Finding a crystal with a chosen ionisation energy among films with (11-20) faces

Question: which of 15 films with (11-20) faces has an ionisation energy of 6.187 eV, within 0.080 eV? The ionisation energy is calculated one candidate at a time with AM05 in SIESTA 5.4.2. The candidates and their band gaps, as found in earlier calculations, are as follows.

```
candidate	crystal structure	film	band gap (eV)
TiHgN2(11-20)	P3m1	5.1 Å	1.466
AlP(11-20)	wurtzite	7.7 Å	1.802
CdHgTeSe(11-20)	R3m	8.9 Å	1.068
CdSiP2(11-20)	–	8 Å, P at the surface	0.494
CsClO3(11-20)	R3m	6.3 Å	5.226
Cd3Hg3Te2Se4(11-20)	–	7 Å, Se at the surface	0.975
GaIn2Sb3(11-20)	P3m1	6.8 Å	0.255
MgZnSe2(11-20)	P3m1	6.1 Å	2.693
Hg2TeS(11-20)	R3m	8.8 Å	0.987
Zn3Cd2S5(11-20)	R3m	7.8 Å	2.436
RbLaO2(11-20)	R-3m	5.6 Å	1.967
AlN(11-20)	wurtzite	9.4 Å	3.142
NaBiSeS(11-20)	R3m	8.2 Å	1.685
HgCdTe2(11-20)	P3m1	4.6 Å	2.277
ZnCd2SeS2(11-20)	P3m1	4.1 Å	2.497
```

In earlier results for films with (11-20) faces, band gap and ionisation energy mostly rise together: a larger band gap goes with a higher ionisation energy. The next candidate is chosen on that basis. The first candidate is AlN(11-20). Its ionisation energy comes out as 5.897 eV. To bring the value up, CsClO3(11-20) is chosen for its larger band gap (5.226 eV). Result: 6.167 eV. That is within the tolerance around the target of 6.187 eV, so this crystal is the answer. The search took two runs.